Goal: find one of 12 crystals of space group P-42m with a maximum zone-centre phonon frequency without LO shift of 230.85 cm⁻¹, within 40.00 cm⁻¹. Candidates are calculated one by one with PET-OMat-S in UPET. The mean atomic mass is already known for each candidate:

```
candidate    mean atomic mass (u)
Zr4H5                        41.1
AlGa2BN4                     29.2
AlGa2AsN4                    37.2
Mn4H5                        25.0
Si14GeSn                     36.5
Al4SbAs2P                    51.3
Al5In3Au4                   105.6
Cu2AuAsS4                    65.9
Al5Au4Sn3                   106.6
In4As2PN                     81.8
Mg2CdCu3As4                  65.1
Zn4Te2SeS                    78.5
```

For crystals of space group P-42m, earlier results link the two properties. Those with a higher mean atomic mass mostly have a lower maximum zone-centre phonon frequency without LO shift. The next candidate is chosen on this basis.

We start with AlGa2AsN4. It gives 615.74 cm⁻¹. The result is above the target. Next is Cu2AuAsS4, whose mean atomic mass is higher, at 65.9 u. It gives 303.03 cm⁻¹. A straight line through the last two results puts the target at a mean atomic mass of about 72.5 u. Among those left, Zn4Te2SeS comes nearest (78.5 u). It gives 246.26 cm⁻¹. This is the one that was looked for. The search stops after three runs.